We determine the biaxial strain in the (001) plane at which the minimum direct gap of K2AuAs (Cmcm) reaches 1.558 eV, within 0.005 eV, using HSE06@PBE calculations in GPAW 26.7.0. Prior to these calculations, the structures were relaxed with PBEsol. Calculations are available only at -2, -1, 0, +1 and +2 %.

The first run, at 0 %, gives 1.577 eV. The value is too high. One run cannot indicate the direction, so we add a second run at +2 %, which gives 1.631 eV. From the last two runs, a linear estimate puts the target at about -0.7 %. The closest available setting is -1 %, which gives 1.555 eV. The result meets the target of 1.558 eV within the tolerance, ending the search after three runs.